The question is which biaxial strain in the (001) plane brings the minimum direct gap of SiGeO4 (P2_1) to 6.195 eV, within 0.004 eV. Each run uses HSE06 in VASP 6.6.1. The structures used here were relaxed with PBE in advance. The search is limited to runs at -3, -1.5, 0, +1.5 and +3 %.

Starting at 0 % gives 6.220 eV. The value exceeds the target, and the right direction is not yet clear. At -3 %, the result is 6.237 eV. A linear estimate from the last two runs puts the target near +4.4 %. The closest setting, +3 %, yields 6.155 eV. One side of the target is at 0 %, the other at +3 %. The run at +1.5 %, between them, gives 6.196 eV. The result lies within tolerance, and the search is complete after four runs. By interpolation, about +1.54 % would give exactly 6.195 eV.